Search over biaxial strain in the (001) plane for a target effective electron mass in Sc2GaIn3N6 (Cm)

Calculations with LDA in CP2K 2026.2 serve to locate the biaxial strain in the (001) plane at which Sc2GaIn3N6 (Cm) reaches an effective electron mass of 0.186 mₑ, within 0.004 mₑ. Before these calculations, all structures were relaxed with PBEsol. Runs are possible at -2.4, -1.2, 0, +1.2 and +2.4 % only, so the answer has to be one of these settings.

The search begins at 0 %, with a result of 0.211 mₑ. Since the value is above the target and a single run gives no direction, a second run follows at -1.2 %, giving 0.235 mₑ. Linear estimation from the last two runs gives about +1.3 %. At +1.2 %, the closest setting available, the result is 0.188 mₑ. Here the target of 0.186 mₑ is met within the tolerance, after three runs in total.